## Worked example: tuning the density of Al2InAs2P (I-4m2) through the pressure

Problem: at which pressure does the density of Al2InAs2P (I-4m2) reach 4.077 g/cm³, within 0.005 g/cm³? We answer this with r2SCAN calculations in the unnamed code. Calculations are available only at the following settings: 0, 0.5, 1 and 2 GPa.

Starting at 1 GPa, the calculation yields 4.131 g/cm³. Recall that pressure raises the density. The value so far being too high, the next run takes 0.5 GPa, and the result is 4.104 g/cm³.

A straight line through the last two runs reaches the target at about 0.00 GPa. The nearest available setting is 0 GPa, which gives 4.077 g/cm³. The search ends at 0 GPa with 4.077 g/cm³, after three runs.